The minimum direct gap of As3N5 (Imm2) as a function of biaxial strain in the (100) plane

The question is at which biaxial strain in the (100) plane the minimum direct gap of As3N5 (Imm2) reaches 1.93 eV, within 0.01 eV. Calculations with r2SCAN+rVV10 in VASP answer it. Calculations are available only at -2.4, -1.2, 0, +1.2 and +2.4 %, so the answer must be chosen from these settings.

In the first run, at 0 %, the value obtained is 2.06 eV. This is too high, and one run does not show which way to go, so a second run follows at +2.4 %. It gives 2.13 eV.

After the step in the wrong direction, the search reverses and continues at −2.4 % with a result of 1.93 eV. This meets the target of 1.93 eV within the tolerance, and no further runs are needed.

The table below lists all runs described above, in the order in which they were performed.

```
strain (%)  minimum direct gap (eV)
0                              2.06
2.4                            2.13
−2.4                           1.93
```